Our target is an elastic constant C11 of 124.05 GPa, with a tolerance of 4.00 GPa, somewhere among 13 crystals of space group I4/mmm that contain oxygen. We calculate the candidates one by one with PET-OMat-S in UPET. The following table gives the volume per atom for each candidate, as obtained in earlier calculations.

| candidate | volume per atom (Å³) |
|---|---|
| Ag4WO4 | 14.7 |
| Ca4As2O | 23.1 |
| Fe2NiO3 | 10.2 |
| La2FeO4 | 13.9 |
| Ba3Pb2O7 | 17.6 |
| Ba2Ca3As2O2 | 25.4 |
| Ba2Cu3As2O2 | 18.7 |
| Ca4Bi2O | 27.0 |
| Bi2TeO2 | 20.8 |
| Ca4P2O | 22.0 |
| CrCd2O4 | 12.1 |
| Bi2SeO2 | 19.1 |
| Ba2La2CuO6 | 17.6 |

To choose the next candidate, the workflow relies on earlier results for crystals of space group I4/mmm that contain oxygen: in these, a larger volume per atom mostly comes with a lower elastic constant C11. First up is Ag4WO4, with a result of 140.95 GPa. Since the value is too high, we pick Ba3Pb2O7, whose volume per atom is larger at 17.6 Å³. The calculation gives 167.08 GPa. Against the rule of thumb, Ba3Pb2O7 takes us further from the target. Clearly other factors matter besides the volume per atom, so the search continues. Since the value is too high, we pick Ca4As2O, whose volume per atom is larger at 23.1 Å³. The calculation gives 121.74 GPa. This is the crystal the search was looking for.